We look for the biaxial strain in the (100) plane that gives Y3Ti3Al2C2 (P4mm) a mean nearest-neighbour distance of 2.3808 Å, within 0.0009 Å, using PBE calculations in the unnamed code. The available runs cover 0, +1.5, +3 and +4.5 % and nothing in between.

At 0 %, the first calculation yields 2.3614 Å.
The value so far is too low. Since stretching a crystal usually moves its atoms apart, the next setting to try is +1.5 %, which gives 2.3703 Å.
A linear estimate based on the last two runs lands at about +3.3 %, so the next run uses +3 %, the nearest available setting. It gives 2.3773 Å.
The result is closer, but not yet at the target, so we continue to +4.5 % and get 2.3803 Å.
With the target reached within the tolerance, no further runs are needed. In total the search took four runs.

Listed below, in order of execution, are the runs that the text has just walked through.

| strain (%) | mean nearest-neighbour distance (Å) |
|---|---|
| 0 | 2.3614 |
| 1.5 | 2.3703 |
| 3 | 2.3773 |
| 4.5 | 2.3803 |